# Candidates from crystals that contain gallium for a given effective electron mass

Question: which of 14 crystals that contain gallium has an effective electron mass of 0.185 mₑ, within 0.020 mₑ? The effective electron mass is calculated for one candidate at a time, with PW91 in GPAW 26.7.0. Before these calculations, all structures had been relaxed using PBEsol.

Known minimum direct gap values for the candidates, from earlier calculations:

| candidate | structure | minimum direct gap (eV) |
|---|---|---|
| YGa2InN4 | P3m1 | 0.83 |
| Ga2O3 | P3_121 | 1.82 |
| AlGaInN3 | Cmc2_1 | 1.47 |
| AlGa2N3 | Imm2 | 2.59 |
| GaB2P3 | I-4m2 | 0.60 |
| AlGaInAs3 | Imm2 | 0.50 |
| ScAl2GaO6 | R3 | 4.69 |
| Al2GaInSbAs3 | Amm2 | 0.49 |
| AlGaIn2S6 | P-6m2 | 0.41 |
| AlGa2N3 | P6_3mc | 2.64 |
| ScAl2GaN4 | P3m1 | 3.16 |
| AlGaCu2O4 | P-3m1 | 2.16 |
| GaIn3P4 | P-43m | 0.83 |
| AlGaIn2O6 | R3 | 2.35 |

Choice of candidate uses a trend from earlier results: among crystals that contain gallium, those with a larger minimum direct gap mostly have a larger effective electron mass.

For GaIn3P4, taken first, the effective electron mass is 0.066 mₑ. The result lies below the target. The next candidate therefore has a larger minimum direct gap: AlGaInN3, at 1.47 eV, which gives 0.177 mₑ. It meets the target of 0.185 mₑ. This is the crystal sought.